In this exercise, we look for the pressure at which ZnCuSn2O4 (P4mm) has a volume per atom of 12.626 Å³, to within 0.060 Å³. The calculations use r2SCAN+rVV10 in the unnamed plane-wave code. The settings you can choose from are 0, 2, 4, 6 and 8 GPa, and nothing in between can be run.

The calculation at 8 GPa comes out at 12.525 Å³. The current value is too low. We know that pressure lowers the volume per atom. That points to 6 GPa as the next setting, and it gives 12.806 Å³. No setting reaches the target. The neighbouring settings 6 GPa and 8 GPa give results on either side of 12.626 Å³, but neither is within the tolerance. The closest is 8 GPa, with 12.525 Å³. A straight line between the two results reaches 12.626 Å³ at about 7.3 GPa.